Point defects in crystals that contain arsenic screened by maximum gap near the Fermi level

The aim was to find which of 12 point defects in crystals that contain arsenic had a maximum gap near the Fermi level of 1.175 eV, within 0.040 eV. The maximum gap near the Fermi level was calculated for one candidate at a time with r2SCAN in GPAW 26.7.0.

The table below lists the distance to the site's neighbours of the candidates, taken from earlier calculations.

| candidate | crystal structure | defect | mean distance to neighbours (Å) |
|---|---|---|---|
| ZnSnAs2 | I-42d | 6.25% S | 2.546 |
| AlGa4As5 | I-4 | Be-doped, cell of 40 atoms | 2.288 |
| Al3As2P | P3m1 | Fe-doped, cell of 24 atoms | 2.413 |
| Li2Mg2BiAs | P-4m2 | 25% Sn | 2.835 |
| Al2GaAs2P | Pm | Ge-doped, cell of 24 atoms | 2.456 |
| CdAs2 | I4_122 | Ga-doped, cell of 24 atoms | 2.639 |
| AlAs | zinc blende | 12.5% Sn | 2.639 |
| Al4SbAs3 | P-43m | P-doped, cell of 32 atoms | 2.390 |
| GaAlAs2 | P3m1 | Be-doped, cell of 48 atoms | 2.307 |
| Al5GaAs6 | Pmm2 | C-doped, cell of 24 atoms | 2.015 |
| Al2GaAs3 | P3m1 | S-doped, cell of 24 atoms | 2.470 |
| B5As2P3 | Imm2 | 16.7% S | 2.032 |

Candidates were chosen using a trend seen in earlier results for point defects in crystals that contain arsenic, where a larger distance to the site's neighbours mostly came with a smaller maximum gap near the Fermi level. The search began with C-doped Al5GaAs6, whose maximum gap near the Fermi level came out as 1.489 eV. Since the value was too high, Be-doped AlGa4As5 was calculated next, as its distance to the site's neighbours of 2.288 Å was larger. The result was 1.391 eV. The value exceeded the target, so the search moved to a larger distance to the site's neighbours, taking P-doped Al4SbAs3 (2.390 Å). It gave 1.352 eV. Being too high, this pointed to a crystal with a larger distance to the site's neighbours. The choice was S-doped Al2GaAs3, with 2.470 Å, and it gave 1.176 eV. The search ended here, since this crystal was the one being looked for.